The task is to find out at which biaxial strain in the (0001) plane the density of Al3Pt2 (P-3m1) equals 10.098 g/cm³, within 0.020 g/cm³, using calculations with PBEsol in VASP 6.6.1. The available settings are -2.4, -1.6, -0.8 and 0 %, and runs can only be done at these values.

We start at 0 % and get 9.859 g/cm³. The value so far is too low. Since stretching a crystal usually lowers its density, the next run uses −0.8 %, and it gives 9.959 g/cm³.

If we draw a straight line through the last two results, it hits the target at about −1.91 %. We run the nearest available setting, −1.6 %, and get 10.048 g/cm³. Following a straight line through the last two runs, the target should be at about −2.05 %. So we try −2.4 %, the nearest available setting, and get 10.145 g/cm³. Neither −2.4 % nor −1.6 % gets within the tolerance, even though the target of 10.098 g/cm³ lies between their results and no setting lies between them. We take −2.4 % as the closest, with 10.145 g/cm³. For a rough idea, a straight line between the two results meets the target at about −2.01 %.